Among 10 crystals of space group P2_1/m, one is sought whose formation energy equals -1.803 eV/atom within 0.070 eV/atom. The candidates are calculated one after the other with PBE in the unnamed code. The table below lists the mean nearest-neighbour distance of each candidate, as obtained in earlier calculations.

| candidate | mean nearest-neighbour distance (Å) |
|---|---|
| AlAu | 2.626 |
| Sb2Te2S | 2.773 |
| PdPtSi2 | 2.445 |
| K6InAs3 | 3.087 |
| Zr2N2O | 2.089 |
| Cs6InAs3 | 3.283 |
| WMoO6 | 1.816 |
| BeGa2O4 | 1.749 |
| TaNbC | 2.195 |
| HfTiSi2 | 2.538 |

Since earlier results for crystals of space group P2_1/m show that a larger mean nearest-neighbour distance mostly accompanies a higher formation energy, this relation serves as a guide in choosing among the candidates.

For AlAu, the first candidate, the calculation gives -0.409 eV/atom.

Since the value is too high, a candidate with a smaller mean nearest-neighbour distance is chosen, namely BeGa2O4 (1.749 Å). The calculation gives -2.055 eV/atom.

A straight line through the last two results puts the target at a mean nearest-neighbour distance of about 1.883 Å. Of the crystals left, WMoO6 comes nearest, with 1.816 Å. It gives -2.043 eV/atom.

Since the value is too low, a candidate with a larger mean nearest-neighbour distance is chosen, namely TaNbC (2.195 Å). The calculation gives -0.605 eV/atom.

The value is too high. Taking Zr2N2O next, whose mean nearest-neighbour distance is 2.089 Å and thus smaller, gives -2.029 eV/atom.

The search therefore ends without a match. On the evidence of the results so far and the rule that guided the search, the wanted crystal should have a mean nearest-neighbour distance between 2.089 Å and 2.195 Å, yet none of the untried candidates falls within that interval. The closest value obtained was that of Zr2N2O, at -2.029 eV/atom.